## The share of In replaced by Ga required for a target lattice parameter c in Sc2AlIn3N6 (C2/m)

A series of LDA calculations with Quantum ESPRESSO was used to identify the share of In replaced by Ga at which the lattice parameter c of Sc2AlIn3N6 (C2/m) comes to 5.4245 Å, within 0.0100 Å. Calculations are available only at the following settings: 0, 33.3, 66.7 and 100 %.

The search started at 66.7 % with a result of 5.2630 Å. As the result lies below the target and a single run does not indicate which way to proceed, we tried 0 %, which gives 5.4260 Å. This agrees with the target of 5.4245 Å within the tolerance, and the search ends after two runs.